## Finding the strain along [100] under uniaxial stress that gives RbTiCuN2 (P-4m2) a wanted density

We want the density of RbTiCuN2 (P-4m2) to be 4.390 g/cm³, within 0.005 g/cm³, and vary the strain along [100] under uniaxial stress to get there. The calculations use PET-MAD-S 1.6 in UPET 0.3.1. Only the following settings can be run: -3, -1.5, 0, +1.5 and +3 %.

The first run, at −1.5 %, gives 4.465 g/cm³. The value so far is too high. Since stretching a crystal usually lowers its density, the next setting should lie on the side that corrects this, so the next run uses +1.5 %. It gives 4.413 g/cm³.

From the last two results, a straight line meets the target at roughly +2.8 %. The run at +3 %, the closest available, gives 4.387 g/cm³. Since this lies within the tolerance, the setting is accepted and the search ends.